Finding the biaxial strain in the (001) plane that gives AlF3 (ReO3 type) a target minimum direct gap

The question addressed here is what biaxial strain in the (001) plane gives AlF3 (ReO3 type) a minimum direct gap of 7.8 eV, to within 0.1 eV. Each step is a calculation with WC, carried out in SIESTA. The available settings are limited to -2, -1, 0, +1 and +2 %.

A first calculation at 0 % returns 8.3 eV. This is too high, and a single run does not show which direction to take, so a second run is made at +1 %. It gives 8.0 eV. From a linear estimate the target should lie at roughly +1.7 %. The run is made at +2 %, the closest available setting, and returns 7.8 eV. The value is accepted, being within the tolerance, and the search ends.